Selecting from nitrogen-doped crystals by maximum gap near the Fermi level

This example searches 17 nitrogen-doped crystals for a maximum gap near the Fermi level of 1.175 eV, within 0.100 eV. Using the unnamed code with PBE, we calculate the candidates one by one. For each candidate, the change in volume per atom is known from earlier calculations:

| candidate | crystal structure | defect | change in volume (%) |
|---|---|---|---|
| KNbO3 | P4mm | N-doped, cell of 40 atoms | 0.101 |
| ZrTi3O8 | C222 | N-doped, cell of 36 atoms | 0.409 |
| GaAlP2 | R3m | N-doped, cell of 28 atoms | -4.503 |
| Y2O3 | C2/m | N-doped, cell of 30 atoms | 0.379 |
| TaNbO5 | P2_1/m | N-doped, cell of 28 atoms | 0.372 |
| BaBe3O4 | P-62c | N-doped, cell of 64 atoms | 0.373 |
| MnAlO3 | P-1 | N-doped, cell of 30 atoms | -1.041 |
| LaGd3O6 | Pm | N-doped, cell of 30 atoms | 0.506 |
| Al2P3H3O9 | P6_3/m | N-doped, cell of 34 atoms | 0.386 |
| Na2MgC2O6 | R-3 | N-doped, cell of 44 atoms | 0.708 |
| NbBiO4 | Pnna | N-doped, cell of 48 atoms | 0.738 |
| AlGa2In3P6 | Cm | N-doped, cell of 36 atoms | -2.801 |
| Sc2GaInO6 | Cm | N-doped, cell of 30 atoms | 0.790 |
| Sc2O3 | R-3c | N-doped, cell of 40 atoms | 0.575 |
| LiCrO2 | C2/m | N-doped, cell of 32 atoms | -0.054 |
| Ba2HfTiO6 | Amm2 | N-doped, cell of 40 atoms | 0.184 |
| InGaZnO4 | R3m | N-doped, cell of 28 atoms | 0.390 |

For nitrogen-doped crystals, a larger change in volume per atom has mostly gone together with a larger maximum gap near the Fermi level in earlier results. We use this to decide which candidate to try.

For the first candidate, N-doped AlGa2In3P6, the maximum gap near the Fermi level is 0.682 eV.

Below the target: a larger change in volume per atom is needed, and N-doped MnAlO3, at -1.041 %, gives 0.661 eV.

The result for N-doped MnAlO3 moved away from the target, against the rule of thumb. So the change in volume per atom is not all that counts. The search continues. As the value falls short of the target, a crystal with a larger change in volume per atom is chosen next. This is N-doped LiCrO2, at -0.054 %, and the result is 0.950 eV.

A linear estimate from the two most recent results suggests a change in volume per atom of roughly 0.714 %. The closest candidate left is N-doped Na2MgC2O6, at 0.708 %, which yields 2.824 eV.

A straight line through the last two results puts the target at a change in volume per atom of about 0.037 %. Of the remaining candidates, N-doped KNbO3 comes nearest, with 0.101 %, and gives 1.238 eV.

Since the result lies within the tolerance of the target, this is the crystal we were searching for.